Finding the pressure that gives LiGa2Ir (Heusler) the Fermi velocity we want

Here is how I looked for the pressure that brings the Fermi velocity of LiGa2Ir (Heusler) to 8.44 ×10⁵ m/s, within 0.03 ×10⁵ m/s. All runs used LDA in ABINIT 10.8.3. The setup allows runs at 0, 3, 6, 9 and 12 GPa, but not at any other setting.

First I tried 0 GPa and got 8.26 ×10⁵ m/s.

Because the starting run was at the edge of the settings and fell short, the candidates narrowed to one side. Running 6 GPa gave 8.57 ×10⁵ m/s.

From a linear estimate through the last two runs, the target should be at about 3.5 GPa. At 3 GPa, the nearest available setting, the result was 8.43 ×10⁵ m/s.

Since that falls inside the tolerance, no further runs were needed. In total it took three runs.